Locating a target band gap for TaNbSb2O10 (Pm) by scanning the biaxial strain in the (100) plane

We determine the biaxial strain in the (100) plane at which the band gap of TaNbSb2O10 (Pm) reaches 1.222 eV within 0.030 eV, using PBEsol calculations in VASP 6.6.1. Within this study, simulations are restricted to -1.5, -0.75, 0, +0.75 and +1.5 %.

The first run, at 0 %, gives 1.281 eV. The value exceeds the target. Since a single run gives no direction, we try +0.75 % next, obtaining 1.141 eV. Since neither 0 % nor +0.75 % gives a result within the tolerance, no setting is found, even though these neighbours bracket the target of 1.222 eV. The closest is 0 %, at 1.281 eV. By linear interpolation, the target corresponds to about +0.32 %.